This search went through 13 crystals that contain cadmium to find one with a minimum direct gap of 1.36 eV, within 0.09 eV, with the minimum direct gap obtained for each candidate in turn from AM05 calculations in Quantum ESPRESSO. All structures used here had first been relaxed with PBEsol.

For all candidates, the mean atomic mass was available in advance, as listed in the following table.

```
candidate         mean atomic mass (u)
CdSiH2O4 (Pm)                       26
ZnCdSe2 (P3m1)                      84
CdCO3 (R-3c)                        34
Cd3Te2Se (P3m1)                    112
Cd4HgTe5 (R3m)                     129
CdZnS2 (P3m1)                       60
BeCd3O4 (I-42m)                     51
Cd5Se4S (R3m)                       91
CaZnCdSe3 (P3m1)                    76
BeCd4Te5 (R3m)                     110
Zn2CdHgS4 (P3m1)                    72
ZnBeCdSe3 (P3m1)                    71
Zn2CdS3 (I-4m2)                     57
```

For crystals that contain cadmium, earlier results had shown that the mean atomic mass and the minimum direct gap mostly moved in opposite directions, with a higher mean atomic mass giving a smaller minimum direct gap. We relied on this when choosing.

First, ZnCdSe2 was calculated, giving a minimum direct gap of 0.71 eV. That was too low, so a crystal with a lower mean atomic mass came next: CdZnS2, whose mean atomic mass was 60 u. It gave 1.33 eV. This was the crystal we had been looking for, and the search ended there.